We search 12 crystals of space group I-42d for a band gap of 4.569 eV within 0.200 eV, running r2SCAN+D3(BJ)-ATM in the unnamed code for one candidate after another. For each candidate, the volume per atom is already known from previous calculations:

```
candidate  volume per atom (Å³)
CdSiP2                   21.003
MgCdSe2                  27.157
CdGeAs2                  24.944
CO2                       7.521
TiSi3O8                  18.334
InCuTe2                  29.896
MgCdS2                   23.672
AlCuTe2                  27.026
MgGeN2                   11.644
SiS2                     21.748
InAuTe2                  32.926
MgCdTe2                  33.992
```

The choice of candidate follows a trend seen in earlier results for crystals of space group I-42d: a larger volume per atom mostly comes with a smaller band gap. For InAuTe2, the first candidate, the calculated band gap is 0.000 eV. Below the target, so the search turns to a smaller volume per atom. TiSi3O8, at 18.334 Å³, yields 4.692 eV. The search therefore ends here, with this crystal as the one sought.